The question now is which of 10 crystals with the Heusler structure that contain silicon has a net spin moment per atom of 1.25 μB, to within 0.03 μB. I calculate the net spin moment per atom with PBE in FLEUR, one candidate at a time. For the structures I relied on a prior relaxation with PBEsol, a separate method from the one behind these numbers. Earlier calculations give me the density of states near the Fermi level for each candidate, as follows.

```
candidate  DOS within 0.2 eV of the Fermi level (states/eV per atom)
Ru2ReSi                                                         1.34
CoNi2Si                                                         1.23
MnMo2Si                                                         1.03
FeNi2Si                                                         0.77
MnNi2Si                                                         0.68
MnFe2Si                                                         1.00
VMn2Si                                                          0.67
MnCo2Si                                                         0.30
MnRu2Si                                                         0.58
Co2NiSi                                                         1.26
```

I rely on a pattern seen earlier for crystals with the Heusler structure that contain silicon: those with a higher density of states near the Fermi level mostly show a smaller net spin moment per atom.

The first candidate is MnMo2Si. It gives 0.38 μB.

Too low, then. I move to MnCo2Si, whose density of states near the Fermi level is lower at 0.30 states/eV per atom, and get 1.25 μB.

The result lies within the tolerance of the target, which makes this the crystal I wanted.